Screening crystals of space group Cmmm for a set maximum zone-centre phonon frequency without LO shift

The task is to find, among 10 crystals of space group Cmmm, a crystal with a maximum zone-centre phonon frequency without LO shift of 210 cm⁻¹ give or take 20 cm⁻¹. We work through the candidates one by one, using PBEsol in VASP.

For each candidate, the volume per atom is already known from earlier calculations. The values are collected in the following table.

| candidate | volume per atom (Å³) |
|---|---|
| ReW | 15.2 |
| TaNbO4 | 11.7 |
| Al3Pt5 | 14.4 |
| TiNbMo2 | 15.8 |
| TlBiCl4 | 34.4 |
| LuTaO4 | 12.8 |
| ScWO4 | 11.6 |
| V2GeO | 12.2 |
| Zr4CN | 16.2 |
| SnBrCl | 33.1 |

Earlier results for crystals of space group Cmmm show that those with a larger volume per atom mostly have a lower maximum zone-centre phonon frequency without LO shift. We use this to guide the choice among the candidates.

First up is TaNbO4. Its maximum zone-centre phonon frequency without LO shift is 682 cm⁻¹.

That is too high, so next we take a crystal with a larger volume per atom: SnBrCl, whose volume per atom is 33.1 Å³. It gives 210 cm⁻¹.

So this crystal is the one we were searching for, and we can stop here.